The question addressed is which pressure brings the Fermi velocity of HgCdTe2 (P-6m2) to 3.48 ×10⁵ m/s, within 0.04 ×10⁵ m/s. Answers are obtained from RPBE calculations carried out in GPAW. Structural relaxation was carried out beforehand with a different method, PBE. Calculations are available only at the following settings: 0, 0.5, 1 and 2 GPa.

The search begins at 0 GPa, where the result is 2.74 ×10⁵ m/s. The initial calculation was made at an extreme setting and produced a value below the target. This leaves only settings on one side, and the search proceeds to 1 GPa, for which the result is 2.98 ×10⁵ m/s. The direction of the last step was correct, but its size was insufficient. At 2 GPa, further along, the result is 3.48 ×10⁵ m/s. The target of 3.48 ×10⁵ m/s is thereby met within the tolerance, and the search stops here.